At which share of Sr replaced by Mg does the longitudinal speed of sound of SrO (rock salt) come to 5.81 km/s, give or take 0.10 km/s? We answer this with PBEsol runs in VASP 6.6.1. The available settings are limited to 0, 25, 50 and 75 %, and the answer must be sought among these.

Run 1 at 25 % gives 6.34 km/s. Above target. A second run at 50 % should show the direction. It gives 7.00 km/s. Drawing a straight line through the last two points puts the target near 5 %. So next is 0 %: 5.85 km/s. That matches 5.81 km/s within the tolerance. Search finished.

Here are all the runs from above, in the order they were made:

| share replaced (%) | longitudinal speed of sound (km/s) |
|---|---|
| 25 | 6.34 |
| 50 | 7.00 |
| 0 | 5.85 |